I search for the strain along [110] under uniaxial stress that gives SiSn3 (P-4m2) a mean nearest-neighbour distance of 2.6857 Å, within 0.0005 Å. The runs use r2SCAN in VASP 6.6.1. I can run the calculations at -0.8, 0, +0.8 and +1.6 % and at no other settings.

I start at 0 % and get 2.6873 Å.

The value so far is too high. Since stretching a crystal usually moves its atoms apart, I move to −0.8 %, which gives 2.6846 Å. Although 2.6857 Å falls between the results for the neighbouring settings −0.8 % and 0 %, neither of them comes within the tolerance, so the search ends without a match. Of the two, −0.8 % comes closest with 2.6846 Å, and interpolating linearly between them puts the target near −0.47 %.